Here the task is to find the share of Se replaced by S that brings the volume per atom of CsYHgSe3 (Cmcm) to 29.75 Å³, with a tolerance of 0.10 Å³. The runs are done with vdW-DF-cx in SIESTA 5.4.2. I can only run the calculation at 0, 16.7, 50, 83.3 and 100 %, so I will restrict the search to these settings.

I begin at 50 %, which gives 29.25 Å³. The result lies below the target, and a second run is needed to find the direction. At 0 % it comes out at 30.36 Å³.

A straight line through the last two runs reaches the target at about 27 %. The nearest setting available is 16.7 %, which gives 29.73 Å³. That meets the target 29.75 Å³ within the tolerance, and I stop.

For reference, here are all of these runs in the order I carried them out.

| share replaced (%) | volume per atom (Å³) |
|---|---|
| 50 | 29.25 |
| 0 | 30.36 |
| 16.7 | 29.73 |